**Finding a specified longitudinal speed of sound among crystals of two elements**

This protocol describes a search through 12 crystals of two elements for a longitudinal speed of sound of 7.44 km/s, within 0.10 km/s. The candidates are calculated one by one with the unnamed plane-wave code at the PBEsol level.

Earlier calculations already give the mean nearest-neighbour distance for every candidate. These values are collected in the following table.

| candidate | structure | mean nearest-neighbour distance (Å) |
|---|---|---|
| SiO2 | Pbcn | 1.7686 |
| V7Cu | Im-3m | 2.5452 |
| AlFe | CsCl type | 2.4641 |
| AlCu | R-3m | 2.5790 |
| ThBi2 | P4/nmm | 3.2403 |
| V8Au | I4/mmm | 2.5214 |
| Al2Se3 | Immm | 2.5089 |
| MgIn | R-3m | 3.0698 |
| SiSn | Pmm2 | 2.5495 |
| ZnF2 | Pbcn | 1.9983 |
| CuO | rock salt | 2.0875 |
| Ir3Si | Cu3Au type | 2.6810 |

Earlier results for crystals of two elements show that those with a larger mean nearest-neighbour distance mostly have a lower longitudinal speed of sound. This guides the choice of the next candidate. The first candidate is ThBi2. Its longitudinal speed of sound comes out as 3.10 km/s. Since we are below the target, we move to a smaller mean nearest-neighbour distance. AlFe, at 2.4641 Å, gives 7.49 km/s. AlFe meets the target of 7.44 km/s with 7.49 km/s. The search took two runs.